## Adjusting the share of C replaced by Ge to set the band gap of SiC (wurtzite)

Calculations at the PBEsol level in the unnamed plane-wave code were used to locate the share of C replaced by Ge at which SiC (wurtzite) attains a band gap of 2.097 eV, to within 0.090 eV. Runs can be carried out only at 0, 16.7, 50 and 100 %, with no intermediate settings.

At 16.7 %, the initial run returns 1.401 eV. With the value below the target and only one point available, we added a run at 0 %, which yields 2.124 eV. Since this is within the tolerance, the search is complete after two runs.